The question was which of 10 crystals that contain tin has a volume per atom of 22.29 Å³, within 0.70 Å³. I calculated the volume per atom one candidate at a time with PBE+D3(BJ) in CP2K. The mean atomic mass was already known for every candidate, as listed below.

\begin{tabular}{lr}
\hline
candidate & mean atomic mass (u) \\
\hline
GeSnSeC (R3m) & 70.6 \\
SrInSn (Pnma) & 107.0 \\
GeSnO4 (P-42\_1m) & 42.6 \\
SnSiO4 (I4\_1md) & 35.1 \\
ZnSnAs2 (I-42d) & 83.5 \\
Si3Ge5Sn4 (Cm) & 76.9 \\
Si3GeSn2 (Imm2) & 65.7 \\
GeSnAs2 (P3m1) & 85.3 \\
SnTeS (P3m1) & 92.8 \\
CdSnO2 (Amm2) & 65.8 \\
\hline
\end{tabular}

For crystals that contain tin, previous results suggest that the mean atomic mass and the volume per atom mostly rise together. Candidates with a higher mean atomic mass should therefore have a larger volume per atom, and I chose on that basis.

ZnSnAs2 came first and gave 25.57 Å³. To bring the value down, I chose GeSnSeC, with a lower mean atomic mass of 70.6 u, and it gave 22.31 Å³. So the answer is GeSnSeC, at 22.31 Å³. It took two runs.